The aim here is to find the share of Si replaced by Na at which SiO2 (rutile) has a distance to the site's neighbours of 2.0300 Å to within 0.0050 Å. We address this with r2SCAN in the unnamed code. Runs are available at 0, 6.25, 12.5 and 25 % and at no other settings.

The first run, at 0 %, gives 1.7773 Å. Because the first run was already at a limit of the range and came out too low, the remaining choices all fall on one side. 12.5 % was next in line and produced 2.0438 Å. The results at 0 % and 12.5 % lie on either side of the target, so 6.25 %, which lies between them, is the next setting to try. It gives 2.0317 Å. The result falls within the tolerance, so this setting is the one we keep. By interpolation between the runs, the setting for exactly 2.0300 Å is about 6.21 %.